Finding the pressure that gives Ba2TaBiO6 (P4/mmm) the wanted density

This memo tracks a search on Ba2TaBiO6 (P4/mmm). The pressure is varied until the density is 9.05 g/cm³ within 0.04 g/cm³. All runs use LDA in SIESTA. The calculations cover 0, 4, 8 and 16 GPa. No other settings are available.

The first run is at 0 GPa. It gives 8.24 g/cm³. The last result was too low. The next step follows because pressure raises the density. It is 4 GPa, which gives 8.46 g/cm³.

A straight line through the last two runs reaches the target at about 14.7 GPa. The nearest available setting is 16 GPa. It gives 9.04 g/cm³. The target was 9.05 g/cm³. This result is within the tolerance, so the search stops.